Target: an effective electron mass of 0.44 mₑ, within 0.01 mₑ, among 11 crystals of three elements. Candidates were calculated one by one with LDA (VWN) in FLEUR MaX-R8.1. The geometries used here come from an earlier relaxation with PBEsol.

Earlier calculations give the band gap of each candidate:

| candidate | structure | band gap (eV) |
|---|---|---|
| Zr3Sn3N8 | R-3m | 1.70 |
| Zr3GeO8 | C2/m | 2.17 |
| KAuS | Cmcm | 1.83 |
| ScInN2 | Pm | 1.39 |
| ZnSiO3 | R32 | 3.25 |
| Y2GaN3 | I4/mmm | 0.58 |
| BaMg2Sb2 | P-3m1 | 0.83 |
| HfSiC2 | P3m1 | 1.16 |
| SrClF | P4/nmm | 5.59 |
| Sc3InN4 | R-3m | 0.56 |
| K6SeS2 | I4/mmm | 2.06 |

Going by earlier results for crystals of three elements, candidates with a larger band gap should mostly have a larger effective electron mass, so the choice is made on that basis.

First up is Zr3GeO8: its effective electron mass comes out at 0.63 mₑ. Too high. A smaller band gap should help, so Y2GaN3 (0.58 eV) comes next, giving 0.23 mₑ. From the last two runs, a linear estimate points to a band gap of about 1.41 eV. ScInN2, with 1.39 eV, is closest among the rest and yields 0.37 mₑ. A linear estimate from the last two points suggests a band gap near 1.79 eV. The closest remaining candidate is KAuS, at 1.83 eV, giving 0.44 mₑ. That identifies the crystal sought, and no further candidates are needed.